# Finding the strain along [100] under uniaxial stress that gives WMoN2 (Imm2) the wanted uniaxial stress

We seek the strain along [100] under uniaxial stress at which WMoN2 (Imm2) attains a uniaxial stress of -1.942 GPa to within 0.400 GPa, determining it through SevenNet-l3i5 calculations in SevenNet. Because runs can be performed only at -1, -0.5, +0.5 and +1 %, the discussion that follows is confined to these settings.

A calculation at -1 % provides the starting value of -3.742 GPa. The result so far was too low, and since more stretching needs more tensile stress, the next run used +0.5 %, which gave 1.671 GPa.

On a linear estimate the target lies at about -0.50 %, and at -0.5 %, the nearest setting available, one obtains -1.823 GPa. Since this meets the target of -1.942 GPa within the tolerance, the search ended here, having required three runs in all.